The volume per atom of BaCaTi2O6 (P4/mmm) depends on the strain along [001] under uniaxial stress. Target: 12.05 Å³, tolerance 0.01 Å³. Each run is a PBEsol calculation in the unnamed plane-wave code. Runs are possible at -2, -1, 0, +1 and +2 % only.

At −1 %, the first calculation gives 11.86 Å³.

It is known that stretching a crystal usually gives it more volume. The value is too low, so 0 % is the next setting. It gives 11.93 Å³.

The last two points, joined by a straight line, hit the target near +1.7 %. Next run: +2 %. Result: 12.05 Å³.

The result is close enough to 12.05 Å³. The search ends here, after three runs.

Table of all runs, in the order performed:

```
strain (%)  volume per atom (Å³)
−1                         11.86
0                          11.93
2                          12.05
```